How the share of B replaced by Al controls the mean nearest-neighbour distance of GaBP2 (R3m)

Using PET-OMAD-S in UPET, we look for the share of B replaced by Al that brings the mean nearest-neighbour distance of GaBP2 (R3m) to 2.19 Å, within 0.01 Å. We're limited here, because the only settings available for a run are 0, 33.3, 66.7 and 100 %.

We start at 33.3 %, which gives 2.12 Å. That's below the target. Since one run can't tell us the direction, we add a run at 100 %, which gives 2.36 Å. A straight line through the last two runs reaches the target at about 53 %. The nearest setting we can use is 66.7 %, and it gives 2.19 Å. That is close enough, and with three runs made the search is finished.

If you want the whole sequence at a glance, every run so far is in the table below, in the order it was made.

| share replaced (%) | mean nearest-neighbour distance (Å) |
|---|---|
| 33.3 | 2.12 |
| 100 | 2.36 |
| 66.7 | 2.19 |